The question was which of 15 crystals with the Heusler structure would give a Fermi velocity of 4.09 ×10⁵ m/s, with a tolerance of 0.40 ×10⁵ m/s. Candidates were calculated one after the other with PBE+SOC in Elk 10.4.9. Structural relaxation had been carried out earlier with PBEsol, and the relaxed structures were used as given.

The following table lists the mean atomic mass, already known for each candidate.

```
candidate  mean atomic mass (u)
ScZn2Au                   93.17
LuInAg2                  126.38
AlRu2W                   103.24
AlRu2Mo                   81.27
LiGa2Ru                   61.86
MnAlCd2                   76.69
MnAlAu2                  118.97
LiRuPb2                  130.60
Zn2CuAu                   97.82
LiIn2Ru                   84.41
LuInAu2                  170.93
LuInCu2                  104.22
TiAlRu2                   69.25
Zn2AgAu                  108.90
LiY2Ru                    71.46
```

Earlier results for crystals with the Heusler structure showed that those with a higher mean atomic mass mostly had a higher Fermi velocity, and this guided the choice of candidates. The search began with TiAlRu2. Its Fermi velocity was calculated as 3.31 ×10⁵ m/s. That was too low, so a crystal with a higher mean atomic mass came next: MnAlCd2, whose mean atomic mass was 76.69 u. It gave 3.90 ×10⁵ m/s. This was the crystal we had been looking for, and the search ended there.